The task is to find, among 12 crystals of space group P-1, one with a mean nearest-neighbour distance of 2.6299 Å, to within 0.0400 Å. Each candidate needs its own PET-OMat-S+D3(BJ) calculation in UPET. The table below lists the mean atomic mass of every candidate, which is already known.

```
candidate	mean atomic mass (u)
Ba4ZrHf3S12	78.04
TaVO5	44.56
H2C9S2I2N2	26.83
MgZnBr3Cl	60.81
ZrHf2PtS8	74.98
MnReS4	61.56
Bi6Te3Se4S2	134.45
Sb4As4Te6Se5S	98.96
Zr2HfTiO8	44.73
SbI3Cl8	65.51
Sb2As2Te3SeS2	91.93
Zn2CuAs2O8	36.32
```

The choice follows a trend from earlier results for crystals of space group P-1. Where the mean atomic mass is higher, the mean nearest-neighbour distance is mostly larger as well.

First you compute Zr2HfTiO8 and get 2.0212 Å. The result lies below the target. You move to a higher mean atomic mass and pick Sb2As2Te3SeS2 (91.93 u), which yields 2.6259 Å. That matches the target of 2.6299 Å, and the search ends after two runs.